The task is to find the biaxial strain in the (110) plane that gives SiO2 (rutile) a band gap of 4.532 eV. The result may differ from the target by 0.060 eV. Each run uses WC in FLEUR. The structures used here were not relaxed with the same method. Their relaxation had been done with PBEsol. The only settings that can be computed are 0, +1, +2 and +3 %.

The first run is at +3 %. It gives 4.406 eV. The first run was made at a setting at one end of the range, and its value was too low, so only settings on one side remain. The next run therefore uses +1 %, which gives 5.044 eV.

One result is above the target and one below, at +1 % and +3 %. The next run uses +2 %, a setting between them. The result is 4.726 eV. Between +2 % and +3 % the result passes the target of 4.532 eV. Neither of these neighbouring settings lands within the tolerance. There is no further setting between them. The closest is +3 %, giving 4.406 eV. Linear interpolation places the target at about +2.6 %.